Using UPET with PET-OMAD-S, we search for the biaxial strain in the (100) plane at which Pt2PbTeS2 (P-4m2) reaches a mean nearest-neighbour distance of 2.4546 Å, within 0.0005 Å. Calculations are available only at the following settings: -0.8, 0, +0.8 and +1.6 %.

A first run at 0 % yields 2.4521 Å.

The value so far is too low. Since stretching a crystal usually moves its atoms apart, the next setting should lie on the side this indicates, so we try +0.8 %. It gives 2.4549 Å.

This meets the target. At +0.8 % the value is 2.4549 Å, and the search took two runs.